We search 12 crystals of three elements for one with an electronic permittivity of 4.03, within 0.30. One candidate at a time is calculated with r2SCAN+D3(BJ) in the unnamed code.

Earlier calculations give the minimum direct gap of each candidate, as listed below.

```
candidate  structure  minimum direct gap (eV)
ZrHf2S6        P-3m1                     1.83
Ga3AsP2         P3m1                     1.78
ThGeO4      I4_1/amd                     4.90
SnSiO4          Cmmm                     3.11
AlAgSe2         P3m1                     1.64
AgGaS2         I-42d                     1.62
BaClF         P4/nmm                     5.93
TiZnF6           R-3                     4.62
Ba2SiO4       I4/mmm                     3.65
LiScO2          R-3m                     4.47
WMo3Se8        P-6m2                     1.38
MgSnO3           R-3                     3.79
```

Among crystals of three elements, a larger minimum direct gap mostly goes with a lower electronic permittivity, as earlier results show. We use this to choose among the candidates. Candidate 1 is AlAgSe2, with a calculated electronic permittivity of 8.18. Too high. Following the rule of thumb, we pick Ba2SiO4, with a larger minimum direct gap of 3.65 eV. The result is 3.97. This matches the target of 4.03 within the tolerance, so this crystal is the one we are looking for.